# How I picked one of the crystals of space group P-6m2 for its mean nearest-neighbour distance

Which of 10 crystals of space group P-6m2 has a mean nearest-neighbour distance of 2.46 Å, within 0.03 Å? I worked through them one at a time with PBEsol calculations in the unnamed plane-wave code. Here are the candidates with their known mean atomic mass:

```
candidate  mean atomic mass (u)
Cr2WP3                    63.46
HfTi2NbN4                 52.89
Ag6RhIr                  117.79
K3Au3Bi2                 140.77
Ru5Mo                    100.22
Cu2SnSb                   91.89
TiNbN2                    42.20
TaNbSi2                   82.51
AlMoC2                    36.74
Au3Sb                    178.17
```

For crystals of space group P-6m2, earlier results show that those with a higher mean atomic mass mostly have a larger mean nearest-neighbour distance, so I used that to guide the choice. I began with Ru5Mo. Its mean nearest-neighbour distance comes out at 2.64 Å. With the value too high, the next candidate is TaNbSi2, with a lower mean atomic mass (82.51 u). It yields 2.48 Å. This crystal is the one I was searching for.